**Crystals that contain zinc: crystal with a given band gap**

Of 11 crystals that contain zinc, one with a band gap of 1.2 eV, within 0.1 eV, is sought. Each candidate is calculated in turn with optB88-vdW in CP2K. The geometries used here come from a relaxation with PBE.

Candidates and their known mean atomic mass:

```
candidate          mean atomic mass (u)
Zn5Pt3 (Pmm2)                    114.02
ZnSiN2 (Pna2_1)                   30.37
Zn4Cd4SeS7 (P3m1)                 63.41
MgZnSi2N4 (Pc)                    25.24
ZnGeN2 (Pna2_1)                   41.51
MgZn5O6 (P31m)                    37.27
TiZnO3 (R3c)                      32.25
Zn3Bi2 (Pn-3m)                   122.82
Mg3ZnSi4N8 (P1)                   22.67
ZnNiCu2 (P4/mmm)                  62.79
MgZn3Si4N8 (P1)                   27.80
```

Earlier results for crystals that contain zinc show that those with a higher mean atomic mass mostly have a smaller band gap. This guides the choice among the candidates.

Starting with Mg3ZnSi4N8, the band gap comes out as 3.7 eV.

The result exceeds the target. Next: Zn4Cd4SeS7, whose mean atomic mass is higher (63.41 u). Result: 1.0 eV.

Linear estimate from the last two results: mean atomic mass about 60.39 u. Closest remaining candidate: ZnNiCu2, at 62.79 u. Result: 0.0 eV.

The result for ZnNiCu2 moved away from the target, against the rule of thumb. So mean atomic mass is not all that counts. The search continues. Since the last result is too low, the next candidate has a lower mean atomic mass: MgZn5O6, at 37.27 u, giving 1.1 eV.

This crystal is the one sought, and the search ends.